# Which of the films with (100) faces has the wanted minimum direct gap?

We look for a crystal with a minimum direct gap of 2.5 eV, within 0.1 eV. There are 15 films with (100) faces to choose from. Each candidate is calculated on its own, with PBE in VASP.

Earlier calculations provide one more number per candidate, the mean nearest-neighbour distance. See the table.

| candidate | crystal structure | film | mean nearest-neighbour distance (Å) |
|---|---|---|---|
| Zr2SiSnO8(100) | I-4m2 | 3.4 Å | 1.854 |
| GaIn4As5(100) | Imm2 | 4.3 Å | 2.555 |
| MgZn4Te4Se(100) | Imm2 | 8.7 Å | 2.596 |
| In5Sb2As3(100) | Imm2 | 9.0 Å | 2.703 |
| SiO2(100) | rutile | 10.6 Å | 1.750 |
| TiO2(100) | rutile | 11.6 Å | 1.888 |
| InCuSe2(100) | Pmn2_1 | 6.2 Å | 2.456 |
| ZnAg2SiSe4(100) | I-4 | 12.0 Å | 2.382 |
| Al3PN2(100) | Imm2 | 6.7 Å | 1.923 |
| NaAg4Br5(100) | C2/m | 12.0 Å | 2.740 |
| TaNbO5(100) | Pmn2_1 | 5.8 Å | 1.876 |
| NaCuO2(100) | C2/m | 8.6 Å | 1.980 |
| Li2CN2(100) | I4/mmm | 7.4 Å | 1.549 |
| Al2CO(100) | Ima2 | 7.9 Å | 1.884 |
| ZrHfO4(100) | Pmmn | 3.6 Å | 1.993 |

We use a trend from earlier results. In films with (100) faces, a larger mean nearest-neighbour distance usually comes with a smaller minimum direct gap.

The search begins with InCuSe2(100), which gives 0.6 eV. This falls short. We try Al2CO(100), with a smaller mean nearest-neighbour distance of 1.884 Å. It gives 0.4 eV. The result for Al2CO(100) moved away from the target. This goes against the rule of thumb. So the mean nearest-neighbour distance is not all that counts. We continue the search. To raise the result, the next crystal has a smaller mean nearest-neighbour distance: SiO2(100), at 1.750 Å. Its calculation gives 4.6 eV. The linear estimate for the mean nearest-neighbour distance is about 1.817 Å. No crystal left matches it exactly. Zr2SiSnO8(100) comes closest with 1.854 Å and gives 2.6 eV. So this crystal is the one we wanted. We stop.